### Picking a crystal by longitudinal speed of sound among crystals that contain chlorine

Using VASP with PBEsol, candidates from 13 crystals that contain chlorine are calculated one by one until the longitudinal speed of sound matches 4.85 km/s within 0.09 km/s.

From earlier calculations, the volume per atom is already known for each candidate:

| candidate | structure | volume per atom (Å³) |
|---|---|---|
| KAg2Cl3 | Immm | 23.009 |
| Cs3RbCl4 | Im-3m | 32.814 |
| Ag2ICl | P3m1 | 29.412 |
| Li4BrCl3 | C2/m | 17.125 |
| CaClF | P4/nmm | 16.694 |
| BaCl2 | Pnma | 28.215 |
| K2SnCl6 | Fm-3m | 27.328 |
| CsTiTlCl6 | P3m1 | 27.779 |
| Cu4I3Cl | P-43m | 24.271 |
| Cs2InAgBrCl5 | I4mm | 28.715 |
| BaSrSbCl | P4/mmm | 35.702 |
| Rb3KCl4 | Pm-3m | 34.025 |
| Cd4P6ICl | C2 | 22.720 |

Among crystals that contain chlorine, earlier results show that a larger volume per atom mostly goes with a lower longitudinal speed of sound. We use this to choose the next candidate.

1. As a first candidate, KAg2Cl3 gives 3.17 km/s.
2. Since the result is too low, we pick a crystal with a smaller volume per atom, namely Li4BrCl3 (17.125 Å³), and get 4.91 km/s.

That is within the tolerance, so this crystal is the answer, found after two runs.